**Solving for biaxial strain in the (10-10) plane: the volume per atom of Co4Si3Ge (R3)**

We look for the biaxial strain in the (10-10) plane that brings the volume per atom of Co4Si3Ge (R3) to 10.726 Å³ within 0.020 Å³, using PET-MAD-S 1.6 in UPET 0.3.1. Only -3, -2, -1 and 0 % are available as settings for the runs.

A first run at 0 % returns 10.841 Å³. We know that stretching a crystal usually gives it more volume. With the current value too high, this points to −2 %, which yields 10.585 Å³. A straight line through the last two runs reaches the target at about −0.9 %. The nearest available setting, −1 %, gives 10.713 Å³. With this run the target 10.726 Å³ is met within the tolerance. The search is complete after three runs.